The task is to find which of 8 crystals of four elements has a shear modulus of 93.7 GPa, within 3.0 GPa. The shear modulus is calculated for one candidate at a time, with PBEsol in the unnamed code.

Earlier calculations give the volume per atom of each candidate. The table lists them.

```
candidate   structure  volume per atom (Å³)
Ba2VMnO6       P4/mmm                 11.83
Ga3In2AsN4         P1                 14.74
NbAlRhRu         P4mm                 14.34
Al2CuPSe2       I-4m2                 20.99
Ta2NbWMo2        Cmm2                 16.39
TiNbSi2Ge2       F222                 14.88
LiLuRhSb        F-43m                 17.03
Al4GeSb2Te      I-42m                 27.88
```

The candidates are crystals of four elements. For such crystals of four elements, earlier results link a larger volume per atom with a lower shear modulus in most cases. The choice relies on this link.

The search starts with LiLuRhSb. The result is 58.5 GPa. Too low. The next pick is NbAlRhRu, whose volume per atom is smaller, at 14.34 Å³. The result is 92.9 GPa. This is the crystal sought. The search is complete.